Which of 11 films that contain oxygen has an electron affinity of 6.200 eV, within 0.100 eV? The electron affinity is calculated with PBE in VASP, one candidate at a time.

Earlier calculations give the band gap for every candidate. The values are as follows.

\begin{tabular}{lrrr}
\hline
candidate & crystal structure & film & band gap (eV) \\
\hline
MgWO4(001) & P2/c & 7.5 Å & 2.80 \\
LiNO2(010) & Imm2 & 12.9 Å & 1.89 \\
CaV2O6(010) & C2/m & 7.3 Å & 2.90 \\
AlGaTeO6(100) & P-42\_1m & 4.6 Å & 1.80 \\
La2SO2(11-20) & P-3m1 & 10.2 Å & 2.44 \\
KLaHf2O6(100) & Imm2 & 5.9 Å & 3.39 \\
LiBO2(110) & I-42d & 7.4 Å & 5.44 \\
LaLuO3(100) & P2\_1/m & 11.9 Å & 3.29 \\
TaNO(001) & P2\_1/c & 5.1 Å & 1.82 \\
TiO2(001) & Pbcn & 4.9 Å & 2.50 \\
Sc2TiSiO7(010) & Cm & 13.2 Å & 3.70 \\
\hline
\end{tabular}

Earlier results for films that contain oxygen show that those with a larger band gap mostly have a smaller electron affinity. This guides the choice.

The search starts with LiNO2(010), which gives 5.155 eV. The value lies below the target. Next comes AlGaTeO6(100), which has a smaller band gap, namely 1.80 eV, and gives 6.231 eV. The target was 6.200 eV. This crystal meets it within the tolerance, so the search stops here.